Among 8 crystals of space group Fm-3m that contain bromine, we looked for a crystal whose longitudinal speed of sound came to 2.03 km/s, to within 0.10 km/s, running MACE-MPA-0 in MACE 0.3.16 for one candidate at a time. Here is the volume per atom for each candidate, as known from earlier calculations.

```
candidate  volume per atom (Å³)
Rb2SeBr6                  35.91
KBa2BrO6                  15.46
Rb2PtBr6                  35.76
Ba2LiBrO6                 13.59
Rb2TeBr6                  38.40
Ba2NaBrO6                 14.28
Rb2SnBr6                  37.44
NaSr2BrO6                 12.81
```

The choice was guided by earlier results for crystals of space group Fm-3m that contain bromine, where those with a larger volume per atom mostly had a lower longitudinal speed of sound. We started with Ba2NaBrO6, which gave 4.73 km/s. Since the result was above the target, we moved to a larger volume per atom and took Rb2PtBr6 (35.76 Å³), which gave 2.16 km/s. From the last two results, a straight line gave about 36.85 Å³ as the volume per atom to aim for. Among the remaining crystals Rb2SnBr6 was closest, at 37.44 Å³, and it gave 2.03 km/s. That result met the target, and we were done after three runs.